**Choice of strain along [010] under uniaxial stress for a target volume per atom of AlInS3 (Cm)**

The volume per atom of AlInS3 (Cm) should reach 20.729 Å³, within 0.020 Å³. The strain along [010] under uniaxial stress needed for this is found by PBE+D3(BJ) calculations in ABINIT 10.8.3. Results can be obtained for -3, -2, -1 and 0 %, but not for intermediate or other settings.

The first run, at −1 %, gives 20.587 Å³.

The value so far is too low. Since stretching a crystal usually gives it more volume, the next setting is 0 %, which gives 20.719 Å³.

This satisfies the target within tolerance, and the search ends.